For Ti (hcp), a phonon-limited resistivity at 300 K of 49.5 μΩ cm is wanted, with a tolerance of 0.4 μΩ cm. The pressure is changed from run to run, and the phonon-limited resistivity at 300 K is calculated each time with PBEsol in the unnamed code. Runs are restricted to a fixed set of settings, namely 0, 3, 6, 9 and 12 GPa.

First, the calculation is run at 0 GPa, giving 52.1 μΩ cm. The search was started at an extreme setting, and the result came out too high. Only one direction is left open. With 6 GPa, the next run yields 47.3 μΩ cm. A straight line through the last two runs reaches the target at about 3.2 GPa. The nearest setting available is 3 GPa, where 49.3 μΩ cm is obtained. The difference from the target, 49.5 μΩ cm, is now within the tolerance, so the search can be ended.